Finding the pressure that gives Y4SiO8 (C2/m) a chosen lattice parameter c

Using r2SCAN in VASP, we look for the pressure that brings the lattice parameter c of Y4SiO8 (C2/m) to 9.7209 Å, within 0.0060 Å. We restrict the search to 0, 1.5, 3 and 6 GPa, since these are the only settings at which a run is possible.

We start with 0 GPa and obtain 9.8323 Å. So far the result is too high. We know that pressure usually shortens the lattice parameters. This points us to 3 GPa, and the run there gives 9.7723 Å. If we draw a straight line through the last two results, it hits the target near 5.6 GPa. At 6 GPa, the nearest setting, we obtain 9.7181 Å. We are now within the tolerance, so no further run is needed. The search takes three runs in total.